At which strain along [100] under uniaxial stress does the uniaxial stress of AlIn3N4 (Pm) reach 4.2 GPa? A deviation of 0.4 GPa is allowed. The runs use PBEsol in VASP. The settings at which a calculation may be performed are restricted to -2, -1, +1 and +2 %.

At +1 %, the first run yields 2.2 GPa. So far the result was too low. It is known that more stretching needs more tensile stress. That pointed to +2 % as the next setting. The run gave 4.4 GPa. The target is 4.2 GPa, and this is within the tolerance. We stop here. The runs can be interpolated. They place the exact value of 4.2 GPa near +1.91 %.